This memo reports a search among 11 crystals of space group P3m1 for one with a minimum direct gap of 1.2 eV, to within 0.1 eV. Candidates are calculated one after another with r2SCAN+D4 using the unnamed plane-wave code. For each candidate, the mean nearest-neighbour distance is already known from earlier calculations:

```
candidate    mean nearest-neighbour distance (Å)
In2AsP                                     2.580
MgCd5Te4Se2                                2.736
Zn3CdS4                                    2.346
Cd4SeS3                                    2.549
Zn3In2S6                                   2.369
Ga3InSe4                                   2.497
Zn4SeS3                                    2.338
GaAlN2                                     1.901
NaInBr4                                    2.868
Ga4Se3S                                    2.420
SrZnCdAs2                                  2.737
```

As earlier results for crystals of space group P3m1 show, a larger mean nearest-neighbour distance usually means a smaller minimum direct gap. Candidates are chosen with this in mind.

Starting with Ga4Se3S gives a minimum direct gap of 1.6 eV. The value is above target. A larger mean nearest-neighbour distance should help, so Cd4SeS3 (mean nearest-neighbour distance 2.549 Å) was run next and gives 1.2 eV. Since this crystal fits, the search stops after two runs.